The task is to find the share of Cu replaced by Ag at which ZrZnCu2Se4 (I-42m) has an extinction coefficient at 193 nm of 1.51, to within 0.03. The calculations use PBEsol (shifted to the HSE06 gap) in VASP. Only the following settings are available for runs: 0, 25, 50, 75 and 100 %.

Starting at 0 %, we find 1.88.

The result at the extreme setting exceeds the target, which leaves settings on a single side. Of these, 25 % is the next to run, and it returns 1.77.

The linear estimate from the last two runs is about 84 %. The nearest setting we can use is 75 %, and it yields 1.49.

This result is close enough to the target of 1.51, and we stop here after three runs.